I look for the biaxial strain in the (001) plane at which the volume per atom of NaAg2 (cubic Laves) comes to 20.36 Å³, within 0.01 Å³, using PBEsol in the unnamed code. My calculations cover 0, +0.5, +1 and +1.5 % and nothing else.

My first run is at +0.5 % and yields 20.26 Å³. The value so far is too low. Since stretching a crystal usually gives it more volume, I moved to +1.5 %, which gave 20.46 Å³.

Drawing a straight line through the last two results, I expect the target at about +1.00 %. At +1 %, the nearest setting, I get 20.36 Å³. That is close enough to the target of 20.36 Å³, and the search ends here.